This search looks for the biaxial strain in the (001) plane that brings the density of InP (zinc blende) to 4.705 g/cm³ within 0.008 g/cm³. All runs use PBEsol in VASP. At present, the calculations can be carried out at -2, -1, 0, +1 and +2 % only.

At 0 %, the first result is 4.766 g/cm³. So far the result is too high. It is known that stretching a crystal usually lowers its density. Following this, the search moves to +1 % and obtains 4.725 g/cm³. Going further in the same direction, the run at +2 % gives 4.687 g/cm³. At this point the search stops with no setting inside the tolerance. For the neighbours +1 % and +2 % the results enclose 4.705 g/cm³, and the nearer one is +2 %, with 4.687 g/cm³. Drawing a straight line between the two results gives about +1.5 % for the target.